## Setting the strain along [0001] under uniaxial stress to match a wanted maximum atomic spin moment for TiTaCo8Cu2 (R3m)

The question here is at which strain along [0001] under uniaxial stress the maximum atomic spin moment of TiTaCo8Cu2 (R3m) reaches 0.911 μB, within 0.005 μB. We answer it with vdW-DF-C09 calculations in SIESTA 5.4.2. Before these calculations, the crystal structures had been relaxed with PBEsol. You can choose from -3, -2, -1 and 0 %. Other settings cannot be run.

The first run, at -3 %, gives 0.979 μB. With the first run at the end of the range already too high, every remaining candidate lies on one side. The workflow picks -2 % and obtains 0.946 μB. A straight line through the last two runs reaches the target at about -0.9 %. The nearest available setting is -1 %, which gives 0.914 μB. That is close enough to 0.911 μB, and the search ends after three runs.

For reference, here are all of the runs from this section in the order they were made.

```
strain (%)  max. spin moment of an atom (μB)
-3                                     0.979
-2                                     0.946
-1                                     0.914
```